The runs below search 13 crystals of space group C2/c for one whose band gap is 3.31 eV, allowing 0.20 eV either way. Each run covers one candidate and uses r2SCAN in GPAW 26.7.0.

Earlier calculations give the formation energy for every candidate, as shown in the following table.

| candidate | formation energy (eV/atom) |
|---|---|
| SiGe2 | 0.0108 |
| AlCuAg2 | −0.0296 |
| NiPd3 | 0.0058 |
| MgSiO3 | −3.0085 |
| TiTaNbN3 | −1.3836 |
| Pb3TeSe2 | −0.6008 |
| Li7TaAs4 | −0.8152 |
| LaNbS4 | −1.6470 |
| Li7NbAs4 | −0.8174 |
| NiP2 | −0.4119 |
| MgZnGe2O6 | −2.0287 |
| CsAlS2 | −1.5798 |
| Sc2Al2InN5 | −1.2975 |

Among crystals of space group C2/c, earlier results suggest that the band gap mostly falls as the formation energy rises. The search uses this to choose the next candidate.

The first candidate is TiTaNbN3, and its band gap comes out as 0.00 eV. To bring the result up, the search picks a crystal with a lower formation energy: MgZnGe2O6 (−2.0287 eV/atom). It gives 3.18 eV. This is the crystal that was looked for, found after two runs.